The aim here is to find, among 10 crystals of space group Fm-3m, one with an effective electron mass of 0.35 mₑ to within 0.02 mₑ. Each candidate is calculated in turn using optB88-vdW in SIESTA. From earlier calculations, we have the following values of band gap for the candidates.

```json
[
  {"candidate": "Ba2TiPbO6", "band gap (eV)": 0.97},
  {"candidate": "Ba2HfTiO6", "band gap (eV)": 2.38},
  {"candidate": "Ca2RuH6", "band gap (eV)": 2.47},
  {"candidate": "Na2SnCl6", "band gap (eV)": 1.70},
  {"candidate": "Sr2ScNbO6", "band gap (eV)": 2.66},
  {"candidate": "Ba2ZrPbO6", "band gap (eV)": 1.69},
  {"candidate": "Mg2RuH6", "band gap (eV)": 3.11},
  {"candidate": "Sr2RuH6", "band gap (eV)": 2.23},
  {"candidate": "Ba2RuH6", "band gap (eV)": 1.87},
  {"candidate": "Ba2TiSnO6", "band gap (eV)": 2.38}
]
```

Earlier results for crystals of space group Fm-3m show that those with a larger band gap mostly have a larger effective electron mass, which helps guide the choice here.

Starting with Sr2ScNbO6, the calculation gives 0.59 mₑ.

Since the result is above the target, the next candidate should have a smaller band gap. We pick Ba2RuH6 (1.87 eV), which gives 1.09 mₑ.

This moves away from the target despite the rule of thumb, a reminder that the band gap is only a rough guide. We continue with Ba2RuH6 set aside. Since the result is above the target, the next candidate should have a smaller band gap. We pick Ba2TiPbO6 (0.97 eV), which gives 0.35 mₑ.

This is the crystal we were looking for, so the search stops here.